Finding the share of Ru replaced by Co that gives AlRu (CsCl type) a target Poisson's ratio

At which share of Ru replaced by Co does the Poisson's ratio of AlRu (CsCl type) come to 0.2278, within 0.0040? Calculations with r2SCAN in the unnamed plane-wave code answer the question. A run is possible at 0, 25, 50, 75 and 100 %, and at no setting in between or beyond.

The search begins at 0 %, which gives 0.2746. A value that is too high at the outermost setting leaves only one direction open. The search therefore tries 25 % next and obtains 0.2662. The value moves toward the target without reaching it. We continue to 75 % and obtain 0.2175. The runs at 25 % and 75 % enclose the target. A run at 50 %, between the two, yields 0.2352. No setting meets the target. The results at 50 % and 75 %, two neighbouring settings, bracket 0.2278, but neither lies within the tolerance. The closest is 50 %, with 0.2352, and a straight line between the two results reaches the target at about 60 %.